Question: at which pressure does NbN (rock salt) reach a Fermi velocity of 8.712 ×10⁵ m/s, to within 0.020 ×10⁵ m/s? The answer comes from r2SCAN calculations run in VASP. Runs exist for 0, 2.5, 5, 7.5 and 10 GPa and for no other settings.

We start at 2.5 GPa, which gives 8.641 ×10⁵ m/s.

That is too low, and one run doesn't show which way to go, so a second run follows at 5 GPa. It gives 8.721 ×10⁵ m/s.

This lands within the tolerance around the target of 8.712 ×10⁵ m/s, so no further runs are needed.